Screening crystals of three elements for a given minimum direct gap

Using Quantum ESPRESSO with LDA, we calculate the minimum direct gap of 10 crystals of three elements one by one until one comes to 4.4 eV, within 0.1 eV.

Earlier calculations already provide the volume per atom for every candidate, listed here.

| candidate | structure | volume per atom (Å³) |
|---|---|---|
| TaCoSn | half-Heusler | 16.6 |
| Al2BAs3 | I-4m2 | 19.2 |
| Ag3AuS2 | R32 | 21.8 |
| TiNiSi | half-Heusler | 13.6 |
| LiPN2 | I-42d | 9.1 |
| Ca2PBr | R-3m | 24.9 |
| AlGa2P3 | P3m1 | 19.7 |
| SrAu2S4 | I4_1/a | 21.3 |
| Cd5Te4S | R3m | 31.2 |
| CuSbBr4 | P2/m | 26.1 |

Among crystals of three elements, a larger volume per atom has mostly gone with a smaller minimum direct gap in earlier results, and the search uses this as a guide.

1. Starting with CuSbBr4, we obtain 0.8 eV.
2. To raise the value, the next candidate has a smaller volume per atom. This is TiNiSi at 13.6 Å³, giving 1.2 eV.
3. The result falls short of the target. We move to a smaller volume per atom and take LiPN2 (9.1 Å³), which yields 4.4 eV.

The result is close enough to 4.4 eV, and this crystal completes the search.